We search 12 crystals that contain indium for an elastic constant C44 of 10 GPa, with a tolerance of 2 GPa. Candidates are calculated one by one using MACE-MPA-0 in MACE.

Previous calculations provide the mean nearest-neighbour distance of each candidate. The table lists them.

```
candidate   structure  mean nearest-neighbour distance (Å)
In3SbAs2        I-4m2                                 2.72
In3CoCu          P3m1                                 2.65
Y3InO           Pm-3m                                 2.61
InSe        rock salt                                 2.98
In3SbAsP         P3m1                                 2.67
InTlTe2        I4/mcm                                 3.06
GaIn2AsP2        P3m1                                 2.50
Mn2In8NiCu       P422                                 2.78
AlInO3            R32                                 1.99
LaIn2BiO6       P-3m1                                 2.20
GaInO3            R-3                                 2.01
In4C3            R-3m                                 2.24
```

Within crystals that contain indium, earlier results show that the elastic constant C44 is mostly lower when the mean nearest-neighbour distance is larger. Candidates are chosen with this in mind. The first candidate is LaIn2BiO6. Its elastic constant C44 comes out as 57 GPa. Since the value is above the target, the next choice is InTlTe2, whose mean nearest-neighbour distance is larger at 3.06 Å. The result is 10 GPa. This crystal is the one that was looked for, and the search ends.